## Finding the biaxial strain in the (010) plane at which Sn4Se5S3 (Cm) reached the mean nearest-neighbour distance we wanted

What we set out to find was the biaxial strain in the (010) plane that brought the mean nearest-neighbour distance of Sn4Se5S3 (Cm) to 2.6230 Å within 0.0010 Å, using PET-MAD-S 1.6 calculations in UPET 0.3.1. Only the settings -2, -1, 0, +1 and +2 % are admissible for the calculations.

We started at 0 % and got 2.6442 Å. At this point the value was too high. We knew that stretching a crystal usually moves its atoms apart, so we moved to -1 %, which gave 2.6342 Å. Joining the last two results with a straight line pointed to about -2.1 % for the target. The run at -2 %, the nearest available setting, gave 2.6237 Å. With 2.6237 Å at -2 %, the target was met. That took three runs in total.